Search over pressure for a target density of BaMoO3 (cubic perovskite)

At which pressure does the density of BaMoO3 (cubic perovskite) come to 7.092 g/cm³, within 0.010 g/cm³? I used PBE calculations in GPAW 26.7.0 to find out. My runs can be set up at 0, 2, 4 and 6 GPa and nowhere else.

I started at 0 GPa, which gives 6.946 g/cm³. So far the value is too low. Since pressure raises the density, I moved to 4 GPa, which gives 7.098 g/cm³. I accepted this value, since it lies within the tolerance, and made no further runs. Between the runs, an interpolation puts exactly 7.092 g/cm³ at about 3.84 GPa.